### Finding the biaxial strain in the (110) plane at which MgZnCu6 (P4/mmm) reaches a target volume per atom

We look for the biaxial strain in the (110) plane that brings the volume per atom of MgZnCu6 (P4/mmm) to 12.084 Å³ (tolerance 0.020 Å³), calculating with PBEsol in VASP. Only a fixed set of settings can be run here: -1.6, -0.8, 0, +0.8 and +1.6 %.

The first run, at 0 %, gives 12.327 Å³. The value so far is too high. Since stretching a crystal usually gives it more volume, the next setting to try is −1.6 %. It gives 12.091 Å³. Close enough to the target of 12.084 Å³. The search ends after two runs.